Using PET-OMat-S in UPET, we look for the biaxial strain in the (100) plane that brings the strain normal to the plane of Al2SbAs (Cm) to -0.76 %, within 0.08 %. The runs can only be made at the following settings: -1.6, -0.8, +0.8 and +1.6 %.

The first run, at -1.6 %, gives 0.82 %.

To correct a value that is too high, we use the fact that a crystal that is stretched in a plane usually gets thinner across it. This leads to +0.8 %, and the run gives -0.37 %.

The last two runs define a straight line, which crosses the target at about +1.59 %. At +1.6 %, the nearest available setting, the result is -0.76 %.

This is within the tolerance, so the search ends after three runs.